The lattice parameter b of H2C4SN (P2_1/c) was to be brought to 15.7915 Å, within 0.0200 Å, by choosing the pressure. Each run used rVV10 in the unnamed plane-wave code. Runs were possible only at 0, 2, 4 and 6 GPa.

Run 1 was made at 0 GPa and gave 16.1140 Å.

The value so far was too high. Since pressure usually shortens the lattice parameters, the next run used 2 GPa, which gave 15.9337 Å.

A linear estimate from the last two runs put the target near 3.6 GPa. The run at 4 GPa, the closest setting available, gave 15.8510 Å.

A straight line through the last two runs reached the target at about 5.4 GPa. The nearest available setting, 6 GPa, gave 15.7824 Å.

This was close enough to 15.7915 Å to end the search. In total it took four runs.